The question addressed is at which strain along [001] under uniaxial stress the band gap of KLaSn2O6 (P4/mmm) comes to 1.63 eV, within 0.02 eV. It is answered with PBEsol calculations in VASP 6.6.1. The available settings are limited to -3, -1.5, 0, +1.5 and +3 %.

At 0 %, a value of 1.46 eV is obtained in the first run.

The value falls short of the target. Since the direction is not known from a single run, a second run is made at +3 %, giving 1.27 eV.

A straight line through the last two runs reaches the target at about −2.7 %. The nearest available setting, −3 %, gives 1.67 eV.

A run at −1.5 % follows, as the target lies between the results at −3 % and 0 %. The value obtained is 1.56 eV.

No setting gives a result within the tolerance. The target of 1.63 eV lies between the results for the neighbouring settings −3 % and −1.5 %, but neither is close enough. The closest is −3 %, with 1.67 eV. A straight line between the two results reaches 1.63 eV at about −2.5 %.